To find a crystal among 10 point defects in crystals that contain zinc with a maximum gap near the Fermi level of 1.39 eV (within 0.10 eV), candidates were calculated one after another at the HSE06 level using the unnamed plane-wave code.

For each candidate, the table below gives the distance to the site's neighbours obtained in earlier calculations.

```json
[
  {"candidate": "Y2ZnNiO6", "crystal structure": "R-3", "defect": "Cd-doped, cell of 40 atoms", "mean distance to neighbours (Å)": 2.221},
  {"candidate": "ScZn3AlO6", "crystal structure": "R3m", "defect": "Ga-doped, cell of 44 atoms", "mean distance to neighbours (Å)": 1.884},
  {"candidate": "ZnAg2GeSe4", "crystal structure": "I-4", "defect": "Cl-doped, cell of 32 atoms", "mean distance to neighbours (Å)": 2.721},
  {"candidate": "ZnAg2I4", "crystal structure": "Pmn2_1", "defect": "Ga-doped, cell of 28 atoms", "mean distance to neighbours (Å)": 2.819},
  {"candidate": "ZnGeN2", "crystal structure": "Pna2_1", "defect": "F-doped, cell of 32 atoms", "mean distance to neighbours (Å)": 2.217},
  {"candidate": "Cu2ZnSnS4", "crystal structure": "I-4", "defect": "Se-doped, cell of 32 atoms", "mean distance to neighbours (Å)": 2.659},
  {"candidate": "ZnAg2SiTe4", "crystal structure": "I-4", "defect": "12.5% Sb", "mean distance to neighbours (Å)": 2.851},
  {"candidate": "ZnSnO3", "crystal structure": "R-3", "defect": "Ge-doped, cell of 40 atoms", "mean distance to neighbours (Å)": 2.278},
  {"candidate": "Sr2ZnCu2S2O2", "crystal structure": "I4/mmm", "defect": "25% Cl", "mean distance to neighbours (Å)": 2.919},
  {"candidate": "ZnCuAgSnTe4", "crystal structure": "I-4", "defect": "In-doped, cell of 32 atoms", "mean distance to neighbours (Å)": 2.800}
]
```

Among point defects in crystals that contain zinc, a larger distance to the site's neighbours has mostly gone with a smaller maximum gap near the Fermi level in earlier results, and the choice of candidates is guided by this.

The search starts with Ge-doped ZnSnO3, which yields a maximum gap near the Fermi level of 1.88 eV.

Being too high, this led us to a candidate with a larger distance to the site's neighbours, namely Se-doped Cu2ZnSnS4 (2.659 Å), for which the calculation gives 1.37 eV.

Since this lies within the tolerance, this crystal is the one that was looked for, and two runs were needed in all.